# Dependence of the density of LaLuO3 (P3m1) on strain along [0001] under uniaxial stress

At which strain along [0001] under uniaxial stress does the density of LaLuO3 (P3m1) come to 8.457 g/cm³, within 0.007 g/cm³? We answer this with PBEsol calculations in VASP. Calculations are available only at -1, 0, +1 and +2 %.

The calculation at +2 %, the starting point, gives 8.323 g/cm³. It is known that stretching a crystal usually lowers its density. As the result was too low, the search moved to 0 % and obtained 8.412 g/cm³. Drawing a straight line through the last two results gives about -1.0 % for the target. At -1 %, the nearest setting available, the result is 8.456 g/cm³. The result meets the target of 8.457 g/cm³ within the tolerance, ending the search after three runs.